A crystal with a chosen density from among crystals of space group I4_1/amd

We seek, among 9 crystals of space group I4_1/amd, a crystal with a density of 7.779 g/cm³ to within 0.300 g/cm³. Each candidate is calculated in turn with PBE, using VASP.

The candidates are listed below together with their mean atomic mass, which is known already.

| candidate | mean atomic mass (u) |
|---|---|
| Pd | 106 |
| Ga2B | 50 |
| TaN | 97 |
| Ba | 137 |
| Ge2N | 53 |
| HfSiO4 | 45 |
| AlH2 | 10 |
| AlRu2 | 76 |
| Mg | 24 |

Earlier results for crystals of space group I4_1/amd show that those with a higher mean atomic mass mostly have a higher density as well, and this guides the choice among the candidates. A first calculation, for Ga2B, gives 5.631 g/cm³. This is too low, so a crystal with a higher mean atomic mass comes next: AlRu2, whose mean atomic mass is 76 u. It gives 8.368 g/cm³. This is too high, so a crystal with a lower mean atomic mass comes next: Ge2N, whose mean atomic mass is 53 u. It gives 6.148 g/cm³. The search ends after three runs without a crystal that meets the requirement. Both the values obtained and the guiding rule indicate that a mean atomic mass between 53 u and 76 u would be needed, yet no untried candidate has a mean atomic mass in that range. Of the crystals examined, AlRu2 came nearest, with 8.368 g/cm³.